## Which pressure gives InCoNi (P6_3/mmc) the lattice parameter c we want?

For InCoNi (P6_3/mmc), which pressure gives a lattice parameter c of 5.18 Å, within 0.01 Å? I find out by running PBE calculations in VASP. I can only run the calculations at 0, 4, 8, 12 and 16 GPa, so the answer must be picked from these settings.

My first run, at 4 GPa, gives 5.13 Å. The value so far is too low. Since pressure usually shortens the lattice parameters, I know which side to search on, and I try 0 GPa next. It gives 5.18 Å. Close enough: the search finishes here, after two runs in total.